The aim is to find, among 16 crystals that contain tantalum, a crystal with a density of 12.45 g/cm³, to within 0.30 g/cm³. Each candidate is calculated in turn with MACE-MPA-0 in MACE 0.3.16. Each candidate's mean atomic mass is known in advance. The table gives it.

```
candidate          mean atomic mass (u)
Sc2TaNbO8 (I-4)                      41
K2TaVO6 (Amm2)                       41
Ta2AgAu (Pmmm)                      167
TaNbWC3 (P3m1)                       82
TaNbVC3 (P3m1)                       60
TaMo2 (I4/mmm)                      124
TiTaO4 (P2_1/c)                      49
TaZn2Ru (Heusler)                   103
Lu3TaO7 (Cmcm)                       74
Hf2Ta3C5 (R-3m)                      96
NaTaNbAgO6 (R3)                      50
LuTaSi2O8 (I-4m2)                    45
TaNbAsP (P3m1)                       95
Ca2LaTaO6 (I4/m)                     50
ZrHfTa2O8 (Pmmm)                     63
TaNb3P4 (Pm)                         73
```

I rely on a trend from earlier results for crystals that contain tantalum: those whose mean atomic mass is higher mostly have a density that is higher.

1. Starting with TaNbVC3, I obtain 9.41 g/cm³.
2. That is too low, so I turn to a crystal with a higher mean atomic mass: Hf2Ta3C5, at 96 u. It gives 13.73 g/cm³.
3. A straight line through the last two results puts the target at a mean atomic mass of about 85 u. Of those left, TaNbWC3 comes nearest (82 u), and it gives 12.38 g/cm³.

This crystal meets the target, which ends the search after three runs.